Finding the strain along [0001] under uniaxial stress that gives ZnBeS2 (P3m1) the wanted minimum direct gap

We look for the strain along [0001] under uniaxial stress that gives ZnBeS2 (P3m1) a minimum direct gap of 3.296 eV, within 0.020 eV, using PBEsol calculations in VASP 6.6.1. You may choose from -2, -1, 0, +1 and +2 %, and no other settings are possible.

Starting at +2 %, the result is 2.935 eV. Since the starting setting was an extreme one and its result came out too low, the search can only move in one direction. Trying 0 % gives 3.155 eV. The last two runs, joined by a straight line, point to about −1.3 %. At −1 %, the nearest setting available, the result is 3.242 eV. From a linear estimate based on the last two runs, the target lies near −1.6 %. The closest setting we can use is −2 %, giving 3.307 eV. The target of 3.296 eV is now met within the tolerance, and the search is complete.